The question addressed was which of 12 crystals that contain silver would have a density of 16.21 g/cm³ with a tolerance of 0.30 g/cm³. Calculations with PBEsol in the unnamed code were performed on one candidate at a time.

The candidates are listed below together with their mean atomic mass, which was known in advance.

| candidate | structure | mean atomic mass (u) |
|---|---|---|
| AgAu2 | I4/mmm | 167 |
| ZnCuAgSnS4 | I-4 | 60 |
| TaAgO3 | cubic perovskite | 67 |
| Ag3Pd3Sn2 | Pmm2 | 110 |
| AgPd | R-3m | 107 |
| Cu2Ag3PdSn2 | Pm | 99 |
| AlAgO2 | P6_3/mmc | 42 |
| Cu3Ag3Sn2 | P2_1/m | 94 |
| AlAgS2 | P6_3/mmc | 50 |
| CuAg6Pd5Sn4 | Fmm2 | 107 |
| InAgSO | P2/m | 68 |
| In2Ag2S3O | Pm | 70 |

Among crystals that contain silver, a higher mean atomic mass had been found mostly to go with a higher density in earlier results. The search made use of this trend.

1. The first candidate was ZnCuAgSnS4, whose density came out as 4.83 g/cm³.
2. Being too low, the result led to the choice of AgAu2, a crystal with a higher mean atomic mass of 167 u, which yielded 16.36 g/cm³.

The crystal was therefore the one sought, and the search concluded.